### Tuning the density of SrCu2O2 (I4_1/amd) through the biaxial strain in the (100) plane

The aim of this part is to find the biaxial strain in the (100) plane at which the density of SrCu2O2 (I4_1/amd) reaches 5.578 g/cm³, to within 0.010 g/cm³, using PBEsol calculations in Quantum ESPRESSO. Only the settings -1.5, 0, +1.5 and +3 % were available for the runs.

A first run was made at 0 % and gave 5.737 g/cm³.

Physics gives a clear hint here: stretching a crystal usually lowers its density. With the value too high, the next setting to try was +3 %, and it produced 5.574 g/cm³.

This is close enough to the target of 5.578 g/cm³, so the search ended after two runs.

If one interpolates between the runs, the value of exactly 5.578 g/cm³ would lie at about +2.93 %.